This entry records a search among 16 crystals that contain antimony for a volume per atom of 15.0 Å³, within 0.7 Å³. I run PBE in VASP 6.6.1 for one candidate at a time.

The candidates and their mean atomic masses, which are already known:

```json
[
  {"candidate": "AlGaIn6Sb4As4 (Pm)", "mean atomic mass (u)": 98},
  {"candidate": "AlFe6SbN2 (Fm-3m)", "mean atomic mass (u)": 51},
  {"candidate": "Ga5Sb2As3 (Imm2)", "mean atomic mass (u)": 82},
  {"candidate": "Al5Ga3Sb7As (P1)", "mean atomic mass (u)": 79},
  {"candidate": "PtSb2 (P-3m1)", "mean atomic mass (u)": 146},
  {"candidate": "Na2Sr6BiSbO12 (R-3)", "mean atomic mass (u)": 50},
  {"candidate": "BiSbP2O10 (P-1)", "mean atomic mass (u)": 39},
  {"candidate": "Ga2InAu3Sb2 (Pmm2)", "mean atomic mass (u)": 136},
  {"candidate": "Ge2BiSbTe2Se3 (Cm)", "mean atomic mass (u)": 108},
  {"candidate": "InNi2Sb (P4/mmm)", "mean atomic mass (u)": 88},
  {"candidate": "Ge4BiSb3Te10 (Pm)", "mean atomic mass (u)": 119},
  {"candidate": "B4SbAs3 (P-43m)", "mean atomic mass (u)": 49},
  {"candidate": "Cd2SbCl (R-3m)", "mean atomic mass (u)": 96},
  {"candidate": "Al5Sb2As2P (Imm2)", "mean atomic mass (u)": 56},
  {"candidate": "B8Bi3SbAs4 (I-4m2)", "mean atomic mass (u)": 71},
  {"candidate": "AlGa5Sb3P3 (P3m1)", "mean atomic mass (u)": 69}
]
```

Among crystals that contain antimony, a higher mean atomic mass has mostly gone with a larger volume per atom in earlier results, so I let that guide which candidate to try.

My first calculation is for Ga5Sb2As3. The result is 26.1 Å³. To bring the value down I go to a lower mean atomic mass: BiSbP2O10 at 39 u gives 13.7 Å³. Drawing a straight line through the two most recent results, the target corresponds to a mean atomic mass of roughly 44 u. Of the candidates left, B4SbAs3 (49 u) is nearest, and its result is 15.0 Å³. This crystal meets the target within the tolerance, and I stopped after three runs.